We want the biaxial strain in the (100) plane at which VOF3 (Pnc2) has an energy above the undeformed crystal of 0.49 meV/atom, with a tolerance of 0.10 meV/atom. Each run is a PBE+D3(BJ) calculation in GPAW. The available settings are -1.5, -0.75, +0.75 and +1.5 %. Values between them cannot be run.

Starting at +1.5 %, the calculation gives -0.51 meV/atom.
The result of the first run, made at the edge of the range of settings, was below the target. This leaves settings on one side only. Of these, -0.75 % is run next, with the result 0.54 meV/atom.
This lies within the tolerance around the target, and the search is complete after two runs.